Here the isotropic strain is varied until the shortest interatomic distance of BeTe (rock salt) comes to 2.753 Å, allowing 0.002 Å either way. Each run is a PBE calculation in the unnamed plane-wave code. Of all the settings one might want, only -0.86, 0, +2.55 and +2.9 % can actually be computed.

A first run at 0 % comes out at 2.681 Å. Here it helps to recall that stretching the lattice lengthens the bonds. The value is currently too low, so the next run uses +2.9 % and gives 2.759 Å.

The linear estimate from the last two runs is about +2.68 %. The nearest setting I can use is +2.55 %, and it gives 2.749 Å. The search ends without a match. Settings +2.55 % and +2.9 % are neighbours, and their results bracket 2.753 Å, yet both fall outside the tolerance. Of the two, +2.55 % comes closest at 2.749 Å. Interpolating linearly between them puts the target at roughly +2.69 %.

Here are all the runs described above, in the order they were made:

| strain (%) | shortest distance (Å) |
|---|---|
| 0 | 2.681 |
| 2.9 | 2.759 |
| 2.55 | 2.749 |